Calculations at the LDA level in the unnamed plane-wave code were used to locate the isotropic strain at which TiAl (P4/mmm) attains a pressure of 5.7 GPa, to within 0.9 GPa. Runs can be carried out only at -3, -2.5, -2, -1.5, -1, -0.5, +1, +1.5, +2, +2.5 and +3 %, with no intermediate settings.

The search starts at +2.5 % with a result of -8.1 GPa. So far the value is too low. It is known that compressing the lattice raises the pressure, and the search therefore continues with +2 %, for which we obtain -6.7 GPa. A straight line through the last two runs reaches the target at about -2.43 %. The nearest available setting is -2.5 %, which gives 11.1 GPa. From a straight line through the last two points, the target should lie at roughly -1.13 %. The run at -1 %, the nearest setting available, yields 4.1 GPa. According to a linear estimate from the last two runs, the target is reached at about -1.34 %. At -1.5 %, the closest available setting, we find 6.3 GPa. The result lies close enough to 5.7 GPa to fall within the tolerance, and no further runs are needed.